Problem: 13 crystals with the cubic perovskite structure are candidates for an effective electron mass of 0.478 mₑ, within 0.020 mₑ. We calculate them one by one with PBE in the unnamed plane-wave code. Start from minimum direct gap, known for each candidate from earlier calculations.

| candidate | minimum direct gap (eV) |
|---|---|
| AlBiO3 | 1.97 |
| CaZrO3 | 3.64 |
| BaSnO3 | 0.97 |
| RbZnF3 | 4.86 |
| CaSnO3 | 2.38 |
| SrTiO3 | 2.20 |
| CaTiO3 | 2.35 |
| YAlO3 | 3.45 |
| LaAlO3 | 3.63 |
| PbZrO3 | 2.44 |
| SnPbO3 | 2.06 |
| CsPbBr3 | 1.79 |
| CaHfO3 | 3.95 |

Earlier results for crystals with the cubic perovskite structure show that a larger minimum direct gap mostly goes with a larger effective electron mass. This guides the choice.

First, CaSnO3. Its effective electron mass comes out as 0.205 mₑ. To bring the value up, we choose a larger minimum direct gap. CaHfO3 has 3.95 eV and gives 0.521 mₑ. A straight line through the last two results puts the target at a minimum direct gap of about 3.74 eV. Of the crystals left, CaZrO3 comes nearest (3.64 eV), and it gives 0.527 mₑ. With CaZrO3, the result departs from the target despite the rule of thumb. Minimum direct gap is therefore not everything, and we proceed. Since the value is too high, YAlO3 follows, its minimum direct gap being smaller at 3.45 eV. It yields 0.468 mₑ. The search ends here: this crystal is the one sought, after four runs.